We seek the shear strain between [100] and [010] at which Ba2HfTiO6 (Pmm2) has a minimum direct gap of 2.719 eV, to within 0.010 eV. The answer comes from PBE calculations run in VASP 6.6.1. Calculations are available only at 0, +1.8, +3.6 and +5.4 %.

At 0 %, the first calculation gives 2.789 eV. The first run used an extreme setting, and its value was too high. Only settings on one side therefore remain. The next run uses +1.8 %. It gives 2.750 eV. The last two runs define a straight line that meets the target at roughly +3.2 %. The setting +3.6 % lies closest to this. It gives 2.683 eV. The neighbouring settings +1.8 % and +3.6 % bracket the target of 2.719 eV. Neither result lies within the tolerance. The closer of the two is +1.8 %, with 2.750 eV. A straight line between the two results reaches the target at about +2.6 %.